Among 13 crystals of space group I-4m2, we look for a mean nearest-neighbour distance of 3.05 Å, with a tolerance of 0.02 Å. The mean nearest-neighbour distance is calculated with LDA in SIESTA 5.4.2, one crystal after another. Each candidate's mean atomic mass is available in advance, as listed below.

| candidate | mean atomic mass (u) |
|---|---|
| In3AsP2 | 80.22 |
| AlPd3Bi2Cl2 | 104.39 |
| AlIn2SbAs2 | 88.04 |
| ScGeSe2I | 80.49 |
| Al2CuAsSe2 | 58.40 |
| RbMg2AsSe | 57.59 |
| Zn5TeSe4 | 77.04 |
| CdHg4S5 | 107.51 |
| PbSb2Te4 | 137.30 |
| LiBeAgS2 | 37.59 |
| AlGa2As2P | 57.87 |
| Cd4HgSe5 | 104.51 |
| GeSb2Te2Se2 | 104.18 |

For crystals of space group I-4m2, earlier results suggest that the mean atomic mass and the mean nearest-neighbour distance tend to rise together. That helps in choosing which candidate to try. We start with ScGeSe2I, which gives 2.65 Å. Since the value is too low, we move to PbSb2Te4, which has a higher mean atomic mass (137.30 u). The result is 3.04 Å. The search ends here, since this crystal is the one sought.